**Tuning the effective electron mass of Ga2O3 (R-3c) by share of Ga replaced by Al**

Target: effective electron mass of 0.27 mₑ for Ga2O3 (R-3c), within 0.01 mₑ. Setting to vary: share of Ga replaced by Al. Calculations with PBEsol in VASP. The available settings are 0, 25, 50, 75 and 100 %. Nothing in between can be run.

Initial setting 50 %. Got 0.33 mₑ. Too high. One run does not show which way to go. Second run at 100 %: 0.38 mₑ. Last step made it worse. Reversed to 25 %. Value: 0.27 mₑ. This meets the target of 0.27 mₑ. Done after three runs.

Table of runs, in order:

| share replaced (%) | electron mass (mₑ) |
|---|---|
| 50 | 0.33 |
| 100 | 0.38 |
| 25 | 0.27 |